We want to find, among 9 crystals that contain nitrogen, one with an effective electron mass of 0.297 mₑ, give or take 0.008 mₑ. Candidates are calculated one after another with r2SCAN in VASP.

Earlier calculations provide the minimum direct gap for every candidate, shown here.

| candidate | structure | minimum direct gap (eV) |
|---|---|---|
| Al2B3P2N3 | Cm | 1.87 |
| Al3Ga2InN6 | Cm | 2.47 |
| Y3AlN4 | Pm | 2.21 |
| MgTiN2 | I-42d | 3.09 |
| YGaN2 | C2/m | 2.21 |
| Si3Ge3N8 | Cc | 4.09 |
| Si2N2O | Imm2 | 5.38 |
| TiCdN2 | P3m1 | 0.94 |
| Y2Sc2GaN5 | R3m | 1.63 |

Among crystals that contain nitrogen, a larger minimum direct gap has mostly gone with a larger effective electron mass in earlier results. We use this to choose the next candidate.

1. The search begins with Al2B3P2N3, giving 0.449 mₑ.
2. Since the value is too high, a crystal with a smaller minimum direct gap comes next. That is TiCdN2, at 0.94 eV, and it yields 0.293 mₑ.

This is the crystal in question, found after two runs.